Share of Cd replaced by Zn and the lattice parameter a of Cd4Te2SeS (Cm)

This search looked for the share of Cd replaced by Zn that brought the lattice parameter a of Cd4Te2SeS (Cm) to 7.36 Å, within 0.02 Å, using Stillinger-Weber calculations in LAMMPS. No runs were possible at settings other than 0, 12.5, 50, 87.5 and 100 %.

At 12.5 %, the first result was 7.52 Å. The value exceeded the target, and one run alone gave no direction. A run at 87.5 % followed and gave 7.18 Å. The straight line through the two latest points met the target at about 48 %. At 50 %, the nearest available setting, the result was 7.35 Å. Since this lay within the tolerance, the search was complete.